### Which strain along [11-20] under uniaxial stress gives MgZnO2 (P3m1) the wanted transverse strain

At what strain along [11-20] under uniaxial stress does the transverse strain of MgZnO2 (P3m1) reach −0.7 %, within 0.1 %? Calculations with PBEsol in SIESTA answer the question. The calculations could be run only at -3, -1.5, +1.5 and +3 %.

A first run at +3 % returns −1.4 %. A known effect guides the next step: a crystal that is stretched in one direction usually shrinks across it. The value so far is too low. So the search moves to +1.5 %. That run gives −0.7 %. This result is close enough to the target of −0.7 %. The search is over after two runs.